Here there are 13 crystals that contain arsenic, and the goal is the one whose effective electron mass comes to 0.498 mₑ, within 0.030 mₑ. Each candidate is calculated separately with LDA, using CP2K 2026.2.

The earlier calculations give us the minimum direct gap of every candidate, as the table shows:

| candidate | structure | minimum direct gap (eV) |
|---|---|---|
| Al3GaSb2As2 | Cmm2 | 0.6 |
| Al3InAs4 | R3m | 1.0 |
| MgPbAsP | I2_12_12_1 | 0.3 |
| Al2GaBAs4 | Cm | 0.3 |
| YAsO4 | I4_1/amd | 4.0 |
| ScAl2InAs4 | P3m1 | 1.0 |
| B3SbAsP | P3m1 | 1.7 |
| AlGa5As6 | P31m | 0.6 |
| Ga3AlAs4 | R3m | 0.7 |
| Ga4As3P | Pc | 0.7 |
| Sc2Al2GaAs5 | Imm2 | 1.0 |
| B2SbAs | R3m | 1.7 |
| Al2BAs2P | I-4m2 | 1.0 |

Among earlier results for crystals that contain arsenic, those with a larger minimum direct gap mostly have a larger effective electron mass, so that is what guides the choice here.

1. Our first pick is Al2BAs2P. It comes out at 0.362 mₑ.
2. The value is too low. The next choice is therefore B3SbAsP, which has a larger minimum direct gap of 1.7 eV, and its result is 0.316 mₑ.
3. That went the wrong way: B3SbAsP takes us further from the target, which shows the minimum direct gap alone doesn't decide it. We keep going. We're below the target, so we pick YAsO4, whose minimum direct gap of 4.0 eV is larger. That gives 0.484 mₑ.

With that result, close to 0.498 mₑ, this crystal is the one the search was looking for.